## A crystal with a set bulk modulus, sought among crystals of space group P4/mmm that contain silver

A search is made among 11 crystals of space group P4/mmm that contain silver for a bulk modulus of 165.02 GPa, within 4.00 GPa. One candidate at a time is calculated, with PBEsol in the unnamed code. Known formation energy of the candidates, from previous calculations:

| candidate | formation energy (eV/atom) |
|---|---|
| Ti2CuAg | −0.0108 |
| SrIn2Ag | −0.2662 |
| Ti4Al5Ag | −0.3615 |
| In5Ag | 0.0016 |
| SrAl2Ag | −0.1056 |
| NiCu2Ag | 0.1357 |
| InAg6Sn | −0.0394 |
| ZnNiAg2 | 0.0166 |
| Al2CoAg | −0.3531 |
| NaAgCl2 | −1.1400 |
| La2CuAg | −0.1529 |

Among crystals of space group P4/mmm that contain silver, a higher formation energy has mostly gone with a higher bulk modulus in earlier results. The choice is guided by this.

First candidate: Ti4Al5Ag. Result: 119.05 GPa. The result is too low, so a crystal with a higher formation energy is taken next: Ti2CuAg, with −0.0108 eV/atom. It gives 132.95 GPa. The value lies below the target. A higher formation energy is therefore sought, and NiCu2Ag, at 0.1357 eV/atom, gives 165.80 GPa. The target of 165.02 GPa is met by this crystal. The search is complete after three runs.